Searching crystals that contain selenium for a given band gap

Our goal is to find, among 8 crystals that contain selenium, a crystal with a band gap of 1.684 eV, to within 0.020 eV. The band gap is calculated with B3PW91 in VASP, one candidate at a time. One thing to keep in mind is that the structures were relaxed with HSE06 before these calculations were done.

For every candidate we already know the mean atomic mass, listed below.

```
candidate   structure  mean atomic mass (u)
ZnCu2GeSe4        I-4                 72.62
Pt2SeS           P4_2                125.30
PtSe           P4_2/m                137.03
Pt8SeS7            P1                116.50
MgCu2GeSe4        I-4                 67.49
CdCu2GeSe4        I-4                 78.50
Be2Cd3Se4S      I-4m2                 70.32
Pt4Se3S           P-1                131.16
```

To choose the next candidate, we lean on earlier results for crystals that contain selenium, which show that those with a higher mean atomic mass mostly have a smaller band gap.

We begin with PtSe. The calculation gives 1.251 eV. This is below the target. The next crystal is Pt8SeS7, whose mean atomic mass of 116.50 u is lower. It gives 1.486 eV. As the result falls short of the target, ZnCu2GeSe4, with a lower mean atomic mass of 72.62 u, is calculated next and gives 1.421 eV. That went the wrong way: ZnCu2GeSe4 took us away from the target. The mean atomic mass is only a rough guide. With the value below the target, MgCu2GeSe4 is tried next for its lower mean atomic mass of 67.49 u. The result is 1.677 eV. This is the one, so we stop the search here.